### Band gap as a criterion for choosing among crystals of space group C2/m

The question considered here is which of 11 crystals of space group C2/m has a band gap of 1.7 eV, within 0.2 eV. The band gap is calculated for one candidate at a time with PBEsol+D3(BJ) in SIESTA.

The table below gives, for each candidate, the mean nearest-neighbour distance obtained in earlier calculations.

| candidate | mean nearest-neighbour distance (Å) |
|---|---|
| Bi4AsIO4 | 2.4762 |
| Bi4AsTe4Br | 3.0385 |
| In2Si2O7 | 1.7280 |
| ZnCdCl4 | 2.5037 |
| Bi4AsSe4Br | 2.8894 |
| Lu2Si2O7 | 1.7355 |
| MgCdH4O4 | 1.2259 |
| Ga2O3 | 1.8705 |
| O | 1.2270 |
| CsCu3S2 | 2.4360 |
| CsAg3S2 | 2.6386 |

Within crystals of space group C2/m, earlier calculations show that a smaller band gap mostly accompanies a larger mean nearest-neighbour distance. Candidates are chosen with this in mind. The first calculation concerns In2Si2O7, and the result is 2.7 eV. The value lies above the target. The search therefore turns to Ga2O3, whose mean nearest-neighbour distance of 1.8705 Å is larger, and obtains 2.1 eV. Being too high, this result points to a crystal with a larger mean nearest-neighbour distance. The choice falls on CsCu3S2 (2.4360 Å), which yields 0.8 eV. The search is concluded with a negative result. According to the results so far and the rule applied, the mean nearest-neighbour distance of the sought crystal ought to lie in the interval from 1.8705 Å to 2.4360 Å. Every untried candidate lies outside it. The closest value recorded is 2.1 eV, for Ga2O3.